This search runs through 9 single layers, one calculation at a time, until one has an electron affinity of 3.183 eV, within 0.200 eV. All calculations use LAK in VASP. These calculations start from structures that had already been relaxed, using PBE rather than the method applied here.

Earlier calculations already provide the band gap of each candidate, as listed below.

| candidate | band gap (eV) |
|---|---|
| MgSnI4Br2 | 1.81 |
| HfSnS4 | 1.02 |
| BN | 5.06 |
| Bi2S3 | 1.74 |
| ZrSnS4 | 0.93 |
| ZrTiPt2S8 | 1.06 |
| TiSnS4 | 0.65 |
| InAgI2 | 2.50 |
| AlB3N4 | 4.42 |

Previous results for single layers point to a pattern. Those with a larger band gap tend to have a smaller electron affinity, and this pattern steers the search.

1. The first candidate is BN, whose electron affinity comes out at 0.987 eV.
2. The last result lies below the target, which calls for a smaller band gap. The candidate InAgI2, at 2.50 eV, yields 3.185 eV.

This result is within the tolerance, and so this crystal is the answer to the search.